A search over strain along [1-100] under uniaxial stress for a chosen volume per atom of PtSn (NiAs type)

To find the strain along [1-100] under uniaxial stress at which PtSn (NiAs type) had a volume per atom of 20.102 Å³, within 0.008 Å³, a series of PBEsol calculations was run in VASP. Runs were possible at -2, -1, 0, +1 and +2 % and at no intermediate or further settings.

A first run was made at -1 % and gave 20.001 Å³. The result up to this point had been too low. As stretching a crystal usually gives it more volume, +1 % lay on the side that should correct this, and it gave 20.080 Å³. A linear estimate from the last two runs put the target at about +1.6 %, so the next run was made at the nearest available setting, +2 %. It gave 20.119 Å³. Although the target of 20.102 Å³ fell between the results for the neighbouring settings +1 % and +2 %, both missed it by more than the tolerance. The best of them was +2 %, which gave 20.119 Å³. A linear estimate put the target at about +1.6 %.